# Searching crystals of space group Cm for a given minimum direct gap

A minimum direct gap of 1.41 eV, to within 0.08 eV, is wanted from among 10 crystals of space group Cm. The minimum direct gap is worked out in Quantum ESPRESSO with PBEsol, one crystal at a time. Earlier calculations give the volume per atom of each candidate, as listed below.

| candidate | volume per atom (Å³) |
|---|---|
| YScAl4N6 | 11.9 |
| Sc2AlGaSe6 | 22.7 |
| Al5InN6 | 11.2 |
| Mg5PbSe3S3 | 25.8 |
| YAlGaN3 | 13.1 |
| Ga3InN4 | 12.3 |
| ZrTi3O8 | 12.1 |
| YScGa4N6 | 12.7 |
| Al2GaSb2P | 25.7 |
| MgVAsO6 | 12.5 |

For crystals of space group Cm, earlier results link a larger volume per atom with a smaller minimum direct gap in most cases. That trend steers the choice of candidate.

For ZrTi3O8, the first candidate, the minimum direct gap is 2.63 eV. Too high. The next candidate should have a larger volume per atom, so Sc2AlGaSe6 (22.7 Å³) is tried. It gives 0.49 eV. Too low. The next candidate should have a smaller volume per atom, so YAlGaN3 (13.1 Å³) is tried. It gives 2.41 eV. The search stops here without a result. The target was 1.41 eV. Going by the rule and the values gathered, the volume per atom should lie between 13.1 Å³ and 22.7 Å³, yet no candidate still to be tried falls within those bounds. Sc2AlGaSe6 came closest, at 0.49 eV.